To find the pressure at which AlPt (P2_13) had a change in volume per atom of -2.755 %, within 0.200 %, a series of r2SCAN calculations was run in VASP 6.6.1. Only the settings 3, 6, 9 and 12 GPa were available for the runs.

A first run was made at 9 GPa and gave -3.912 %.

The value lay below the target, but one run did not indicate the direction of change. A second run at 6 GPa gave -2.702 %.

The search was therefore finished, having reached -2.755 % within the tolerance.

Interpolating between the runs, exactly -2.755 % would have been reached at about 6.13 GPa.